The aim is to identify, among 13 crystals of space group Cmcm, a crystal whose mean nearest-neighbour distance is 2.1108 Å to within 0.0300 Å. Candidates are calculated one after another with r2SCAN using the unnamed code. The mean atomic mass, known for all candidates, is given in the table below.

| candidate | mean atomic mass (u) |
|---|---|
| V3GeN | 47.89 |
| KSn | 78.90 |
| V3Mo | 62.19 |
| BaAsF | 77.08 |
| Zr3AlN | 62.93 |
| Ag2Sn | 111.48 |
| V3Ru | 63.47 |
| LaNi | 98.80 |
| SrNiSO2 | 42.07 |
| YIn2N3 | 60.09 |
| Al3CoNiCu | 43.69 |
| MgZr2O5 | 35.84 |
| AlAg2 | 80.91 |

Earlier results for crystals of space group Cmcm show that those with a higher mean atomic mass mostly have a larger mean nearest-neighbour distance. This guides the choice of the next candidate.

Calculated first, LaNi has a mean nearest-neighbour distance of 2.8301 Å.

The value is above the target. Next comes a crystal with a lower mean atomic mass: YIn2N3, at 60.09 u. Its result is 2.1920 Å.

To bring the result down, a crystal with a lower mean atomic mass is chosen, namely V3GeN at 47.89 u, and it yields 2.0986 Å.

The result is close enough to 2.1108 Å, so this is the crystal that was looked for. The search took three runs.